This section describes a search among 8 crystals of three elements for a maximum zone-centre phonon frequency without LO shift of 959.8 cm⁻¹ (tolerance 30.0 cm⁻¹). Candidates were calculated sequentially with PET-OMat-S+D3(BJ) in UPET. Earlier calculations provide the mean nearest-neighbour distance for every candidate. These values are collected in the following table.

```json
[
  {"candidate": "HfSi5N8 (I-4)", "mean nearest-neighbour distance (Å)": 1.756},
  {"candidate": "Al5CuS8 (F-43m)", "mean nearest-neighbour distance (Å)": 2.290},
  {"candidate": "Li3InN2 (I4_1/amd)", "mean nearest-neighbour distance (Å)": 1.926},
  {"candidate": "MgZnSe2 (R3m)", "mean nearest-neighbour distance (Å)": 2.478},
  {"candidate": "Mg3ZnTe4 (P-43m)", "mean nearest-neighbour distance (Å)": 2.704},
  {"candidate": "Al6GaAs7 (I-4m2)", "mean nearest-neighbour distance (Å)": 2.455},
  {"candidate": "TiPdGe (half-Heusler)", "mean nearest-neighbour distance (Å)": 2.551},
  {"candidate": "Zr2SN2 (P-3m1)", "mean nearest-neighbour distance (Å)": 2.260}
]
```

Earlier results for crystals of three elements show that those with a larger mean nearest-neighbour distance mostly have a lower maximum zone-centre phonon frequency without LO shift, and this trend was used to guide the choice of candidates.

The first candidate is Mg3ZnTe4, for which the maximum zone-centre phonon frequency without LO shift comes out at 278.9 cm⁻¹. The value lies below the target. The next candidate, Li3InN2, has a smaller mean nearest-neighbour distance of 1.926 Å and yields 947.8 cm⁻¹. The search thus ends with this crystal, whose value agrees with the target of 959.8 cm⁻¹ within the tolerance.